### Adjusting share of Se replaced by Te to obtain a given band gap for GeSe (single layer)

At which share of Se replaced by Te does the band gap of GeSe (single layer) come to 1.012 eV, within 0.010 eV? I settle this with PBE calculations in FLEUR. The protocol allows runs at 0, 25, 50, 75 and 100 % and at no other settings.

My first calculation is at 75 %, with a result of 0.901 eV.

The value is below the target, and one run does not show the direction. A second run at 25 % gives 1.012 eV.

This is within the tolerance, so I stop here.